### Biaxial strain in the (0001) plane needed to reach a target density in MgI2 (CdI2 type)

At which biaxial strain in the (0001) plane does the density of MgI2 (CdI2 type) reach 4.36 g/cm³, within 0.01 g/cm³? This is answered here by calculations with rVV10 in the unnamed plane-wave code. Calculations are available only at the following settings: -1.6, -0.8, 0, +0.8 and +1.6 %.

The search starts at 0 %, and the value there is 4.45 g/cm³.

Because stretching a crystal usually lowers its density, a result that is too high tells us which side to search on. The next run uses +0.8 % and gives 4.40 g/cm³.

A linear estimate from the last two results puts the target near +1.44 %. We run the closest available setting, +1.6 %, and obtain 4.36 g/cm³.

Since this lies within the tolerance, the search is finished.